At which pressure does the mean nearest-neighbour distance of In2Ge2O7 (Fd-3m) reach 1.942 Å, within 0.001 Å? We answer this with PBEsol calculations in VASP. We can run the calculation at 0, 2, 4 and 6 GPa, but not at any other setting.

A first run at 0 GPa yields 1.953 Å. So far the result is too high. It is known that pressure usually brings the atoms closer together. This points to 2 GPa as the next setting, which yields 1.948 Å. Drawing a straight line through the last two points gives about 4.4 GPa. The nearest setting we can use, 4 GPa, yields 1.942 Å. The result is close enough to 1.942 Å, and no further runs are needed.